**Search over thickness of a film with (111) faces for a wanted minimum direct gap of SrCl2 (fluorite)**

This search looked for the thickness of a film with (111) faces that brought the minimum direct gap of SrCl2 (fluorite) to 5.602 eV, with a tolerance of 0.010 eV, using PW91 in FLEUR MaX-R8.1. The geometries had been relaxed with a different method, PBEsol, prior to these calculations. The workflow allowed runs at 4, 8, 12 and 16 Å and at no other settings.

Starting at 4 Å, the calculated value was 5.205 eV. A value that was too low came from the first run, which had used the setting at the end of the range. The search therefore continued with 8 Å on the only side left, and this run gave 5.564 eV. The change was in the right direction but too small. A run further on, at 16 Å, gave 5.636 eV. The target lay between the results at 8 Å and 16 Å, so the next run was made at 12 Å, between the two. It gave 5.606 eV. This value was accepted as within the tolerance, which ended the search.